## Finding a target substitution energy among bromine-doped crystals

I look among 8 bromine-doped crystals for one with a substitution energy of -0.8 eV, within 0.1 eV. Each candidate is calculated separately with r2SCAN in VASP.

Earlier calculations give the change in volume per atom for each candidate, as listed here.

| candidate | crystal structure | defect | change in volume (%) |
|---|---|---|---|
| Cr2S3 | R-3 | Br-doped, cell of 30 atoms | 2.6 |
| PbO2 | P4_2/mnm | Br-doped, cell of 24 atoms | 6.5 |
| HfC | rock salt | Br-doped, cell of 32 atoms | 3.6 |
| Hg2SeS | P3m1 | Br-doped, cell of 36 atoms | 1.5 |
| CuCl | zinc blende | Br-doped, cell of 32 atoms | 1.0 |
| GeSnSb2Te5 | Cm | Br-doped, cell of 36 atoms | 0.4 |
| Cd3Hg3Se4S2 | P3m1 | Br-doped, cell of 36 atoms | 1.6 |
| PdTe2 | CdI2 type | Br-doped, cell of 27 atoms | 0.6 |

To pick candidates, I rely on what earlier results show for bromine-doped crystals: those with a larger change in volume per atom mostly have a higher substitution energy. My first calculation is for Br-doped Cd3Hg3Se4S2, which gives -0.1 eV. The result is above the target. I therefore choose Br-doped GeSnSb2Te5, with a smaller change in volume per atom of 0.4 %, and get -0.8 eV. That fits -0.8 eV within the tolerance, and the search ends after two runs.